Which of 13 crystals that contain titanium has a density of 3.4 g/cm³, within 0.2 g/cm³? The density is calculated for one candidate at a time with PET-OMAD-S in UPET.

The mean atomic mass of each candidate is known in advance and given below.

| candidate | mean atomic mass (u) |
|---|---|
| TiNbVN3 (Imm2) | 38.96 |
| HfTiNb2Si4 (Pm) | 65.56 |
| TiTaCN (P4/mmm) | 63.71 |
| HfTi3 (Cu3Au type) | 80.52 |
| ScTi6W (P-6m2) | 64.50 |
| ZrHfTiN3 (I4mm) | 59.93 |
| Ti2SiGe (Immm) | 49.11 |
| Hf2Ti2C3N (R-3m) | 62.84 |
| TiTaV2Ge2 (P4mm) | 79.33 |
| TiAl3 (I4/mmm) | 32.20 |
| Ti3NbSi2Ge2 (Pmmm) | 54.74 |
| Ba2TiPbO6 (Fm-3m) | 62.57 |
| CsTi2PC (P4mm) | 54.33 |

Earlier calculations on crystals that contain titanium show mean atomic masses and densities rising mostly together: a higher mean atomic mass tends to come with a higher density. The search relies on this. HfTi3 is calculated first and gives 7.5 g/cm³. Since the value exceeds the target, we pick CsTi2PC, with a lower mean atomic mass of 54.33 u. Its result is 3.8 g/cm³. By a linear estimate, the target corresponds to a mean atomic mass of about 51.50 u. The next candidate is Ti2SiGe, nearest at 49.11 u, which gives 5.5 g/cm³. Contrary to what its mean atomic mass suggests, the value for Ti2SiGe moved away from the target. Factors other than the mean atomic mass matter, and the search goes on. To bring the value down, the next choice has a lower mean atomic mass: TiAl3, with 32.20 u, giving 3.4 g/cm³. This crystal is the one that was looked for, so the search ends after four runs.